For GaP (wurtzite), the question is which biaxial strain in the (0001) plane gives a minimum direct gap of 2.415 eV, within 0.010 eV. Calculations with TASK, run in GPAW, are used to answer it. All structures were first relaxed with PBE. Only then were the listed properties calculated, with a different method. The runs were limited to -1.5, -1, -0.5 and 0 %, and any answer has to be chosen from among these settings.

A first calculation at 0 % yields 2.224 eV. Run one used an extreme setting and fell short of the target. With only one direction left to try, −1 % came next and gave 2.417 eV. Since this lies within the tolerance, the search is finished. An interpolation between the runs puts the exact value of 2.415 eV at about −0.990 %.